The question here concerns Ti2O (CdI2 type): for what pressure is its mean nearest-neighbour distance equal to 2.1332 Å, within 0.0010 Å? I address it with PBE, as implemented in CP2K 2026.2. The available data are limited to the settings 0, 2, 4 and 6 GPa.

I started the search at 0 GPa, where the value comes out as 2.1458 Å.

The value so far is too high. Since pressure usually brings the atoms closer together, I move to 4 GPa, which gives 2.1327 Å.

The result falls within the tolerance, and two runs were enough to reach it.